**Selection by formation energy within a set of crystals that contain bromine**

The aim was to find, among 11 crystals that contain bromine, a crystal whose formation energy equals -2.1588 eV/atom to within 0.0400 eV/atom. Each candidate was calculated in turn using r2SCAN in GPAW 26.7.0. The mean nearest-neighbour distance of each candidate, as obtained in earlier calculations, appears in the table below.

```
candidate   structure  mean nearest-neighbour distance (Å)
Sr2IBrCl2       P-6m2                               2.9450
NaBr        rock salt                               2.9769
Cs2SnPbBr6      Fm-3m                               3.1656
Cs3MgBr5       I4/mcm                               3.0165
Sr2CaAsBr3     P4/mmm                               3.0524
Cs2BrF        Heusler                               3.5283
RbIn2AgBr8        P-1                               2.7197
CsRbPdBr5F       Imm2                               2.6379
ZnCd2Br4F2     P4/mmm                               2.3437
Cs3ScBr6        Fm-3m                               3.0423
Ca2PBr          P-6m2                               2.8833
```

For crystals that contain bromine, previous calculations indicate that those with a larger mean nearest-neighbour distance mostly have a lower formation energy, and the next candidate was chosen on this basis. The first candidate, CsRbPdBr5F, gave a formation energy of -1.4347 eV/atom. Since the value was too high, Sr2CaAsBr3 was calculated next, its mean nearest-neighbour distance of 3.0524 Å being larger. The result was -2.1565 eV/atom. This crystal thus satisfies the target of -2.1588 eV/atom and concludes the search.